### Sn2CO2 (single layer): solving for the biaxial strain in its plane at a wanted maximum zone-centre phonon frequency without LO shift

Question: at what biaxial strain in its plane does the maximum zone-centre phonon frequency without LO shift of Sn2CO2 (single layer) reach 635.0 cm⁻¹, within 2.0 cm⁻¹? I answered this with PBEsol calculations in GPAW 26.7.0. There are no runs outside 0, +1.5, +3 and +6 %, so intermediate settings cannot be checked.

I began at 0 % and got 683.2 cm⁻¹. Result of the first run is too high, and it was taken at the outermost setting. The search therefore continues on the only side left, with +3 %, giving 642.7 cm⁻¹. That step went the right way but not far enough, so next is +6 %: 634.5 cm⁻¹. That is within the tolerance of the target, so the search stops here after three runs.